Calculations with HSE06@PBE in GPAW are made for one candidate after another, to find which of 13 crystals that contain gallium has a band gap of 0.888 eV within 0.050 eV. The crystal structures had been relaxed beforehand with a different method, r2SCAN+D3(BJ). The following table lists the mean atomic mass of each candidate, which is already known.

| candidate | structure | mean atomic mass (u) |
|---|---|---|
| Ga7InSe8 | P3m1 | 77.17 |
| Ga8Se7S | Pm | 71.42 |
| AlGa2BP4 | Pmm2 | 37.64 |
| Ga3InTe4 | P3m1 | 104.30 |
| Ga2SeS | P6_3mc | 62.62 |
| GaIn3Te4 | P3m1 | 115.57 |
| GaAuF4 | Cmmm | 57.11 |
| Ga5In3Se6S2 | P3m1 | 76.94 |
| GaSe | P6_3/mmc | 74.35 |
| GaB4As2N3 | Cm | 30.48 |
| GaInS2 | P-6m2 | 62.17 |
| Ga6In2Te3Se5 | P3m1 | 89.10 |
| GaIn3Te4 | Pm | 115.57 |

Among crystals that contain gallium, a higher mean atomic mass has in earlier results mostly gone with a smaller band gap. The search makes use of this.

For the first candidate, GaIn3Te4 (Pm), the band gap is found to be 0.780 eV.

Since the result is too low, Ga3InTe4 is chosen next for its lower mean atomic mass of 104.30 u. The result is 0.910 eV.

With the target at 0.888 eV, this result is close enough, and the search concludes with this crystal.